**Screening films that contain gallium for a target surface energy**

Goal: a surface energy of 0.64 J/m², within 0.07 J/m², among 12 films that contain gallium. One candidate per run, calculated with r2SCAN+D4 in the unnamed code. The mean nearest-neighbour distance of every candidate is known from earlier calculations and is listed below.

```
candidate        crystal structure    film  mean nearest-neighbour distance (Å)
Al2Ga2SiO8(001)               C2/m  22.4 Å                                1.771
Ga5AsP3N(100)                 Imm2   7.5 Å                                2.215
Zn2GaNO2(100)               Cmc2_1   4.8 Å                                1.895
Ga3AlN4(010)                  C2/m   6.0 Å                                1.932
AgGaS2(110)                  I-42d  10.2 Å                                2.303
Ga4CdBi4S(010)                 R3m   6.6 Å                                2.624
GaAlP2(11-20)                 P3m1  11.7 Å                                2.327
AlGaAsP(010)                    Cm  11.8 Å                                2.362
Ga2AgAsSe2(100)              I-4m2  10.0 Å                                2.440
Li3Al2GaO6(010)               C2/m  12.8 Å                                1.904
GaAlAs2(11-20)                P3m1  12.0 Å                                2.424
Ga2O3(11-20)                   R-3   5.1 Å                                1.834
```

Among films that contain gallium, earlier results show that a larger mean nearest-neighbour distance mostly goes with a lower surface energy. This guides the choice of candidates.

The first candidate is Al2Ga2SiO8(001), with a surface energy of 1.94 J/m². Next, with a larger mean nearest-neighbour distance: AgGaS2(110) (2.303 Å), giving 0.58 J/m². This crystal is the match, found after two runs.